We want to find the biaxial strain in the (001) plane at which Si3Ge2C3 (Cmm2) has a mean nearest-neighbour distance of 2.0073 Å, within 0.0010 Å. To find it, we use calculations with PET-MAD-S 1.6, carried out in UPET 0.3.1. Calculations are available only at the following settings: -1.5, -0.75, 0, +0.75 and +1.5 %.

We start at 0 % and obtain 2.0109 Å.

The value so far is too high. Since stretching a crystal usually moves its atoms apart, the next setting should lie on the side this indicates, so we try -0.75 %. It gives 2.0047 Å. Since -0.75 % and 0 % are adjacent settings and their results bracket 2.0073 Å without either being close enough, no setting satisfies the target. The best we can do is -0.75 %, which gives 2.0047 Å. A straight line through the two results crosses the target near -0.44 %.